A maximum atomic spin moment of 1.08 μB, to within 0.09 μB, is wanted from among 8 single layers that contain sulfur. The maximum atomic spin moment is worked out in CP2K 2026.2 with PBE, one crystal at a time. Each candidate has a known mean nearest-neighbour distance from earlier calculations. They are as follows.

| candidate | mean nearest-neighbour distance (Å) |
|---|---|
| VSnS4 | 2.44 |
| CrS2 | 2.36 |
| CrPS4 | 2.11 |
| Cr2AsPS8 | 2.18 |
| VW2SeS5 | 2.40 |
| VTeS | 2.49 |
| CrAsS4 | 2.25 |
| NbVS4 | 2.40 |

Earlier results for single layers that contain sulfur show that those with a larger mean nearest-neighbour distance mostly have a smaller maximum atomic spin moment. This guides the choice here, though the rule is drawn from single layers that contain sulfur only. Starting with CrAsS4, the result is 3.16 μB. Since the value is too high, VTeS is chosen for its larger mean nearest-neighbour distance of 2.49 Å. Its result is 0.96 μB. Joining the last two points with a straight line gives a mean nearest-neighbour distance near 2.48 Å. VSnS4, with 2.44 Å, is nearest among the rest and gives 1.05 μB. This crystal is the one sought. The search is complete after three runs.